**Share of Ca replaced by Sr required for a target volume per atom in Ca3AsBr3 (Pm-3m)**

This search looks for the share of Ca replaced by Sr that gives Ca3AsBr3 (Pm-3m) a volume per atom of 30.84 Å³, with a tolerance of 0.40 Å³. All runs use r2SCAN in GPAW. The available settings are limited to 0, 33.3, 66.7 and 100 %.

A first calculation at 33.3 % yields 31.64 Å³. Since the value is too high and its trend unknown, the next run goes to 66.7 % and gives 33.38 Å³.

The value moved away from the target. A run at 0 %, in the opposite direction, gives 29.76 Å³. Settings 0 % and 33.3 % are next to each other and their results enclose the target of 30.84 Å³. Neither is close enough. The closer of the two is 33.3 %, at 31.64 Å³. On a straight line between them, the target lies near 19 %.